The question here is which pressure gives Li2AgSn (F-43m) a density of 6.744 g/cm³, within 0.070 g/cm³. We calculate the density with PBEsol, using VASP. Our runs are limited to the settings 0, 5, 10 and 20 GPa.

We begin with a run at 0 GPa, which gives 5.867 g/cm³. So far the result is too low. We know that pressure raises the density. This points to 5 GPa, which yields 6.334 g/cm³. From a linear estimate based on the last two runs, we expect the target near 9.4 GPa. We run at 10 GPa, the closest available setting, and obtain 6.706 g/cm³. This lies within the tolerance of the target, so the search ends after three runs.